**BN (wurtzite): dependence of the volume per atom on biaxial strain in the (0001) plane**

Target: a volume per atom of 6.004 Å³ (tolerance 0.008 Å³) for BN (wurtzite), adjusted through the biaxial strain in the (0001) plane. Method: MACE-MPA-0, MACE. Calculations are available only at 0, +0.5, +1 and +1.5 %.

At 0 %, the first calculation yields 5.852 Å³. Because stretching a crystal usually gives it more volume and the present value is too low, setting +0.5 % was taken next. It gave 5.904 Å³. From a straight line through the previous two runs, the target is expected at about +1.46 %. The next run was therefore made at +1.5 % and gives 6.008 Å³. The deviation from the target of 6.004 Å³ is within the tolerance, and the search ends after three runs.